The aim is to find the pressure that gives Ga4Te3S3 (Immm) a volume per atom of 22.03 Å³, to within 0.07 Å³. We run calculations with PET-OMat-S in UPET 0.3.1 to find it. Only the following settings are possible for the runs: 0, 1, 2 and 4 GPa.

We begin with a run at 0 GPa. It gives 22.79 Å³.

The value so far is too high. We know that pressure lowers the volume per atom. So the next run used 2 GPa. It gave 22.06 Å³.

This result is within the tolerance. The search took two runs in total.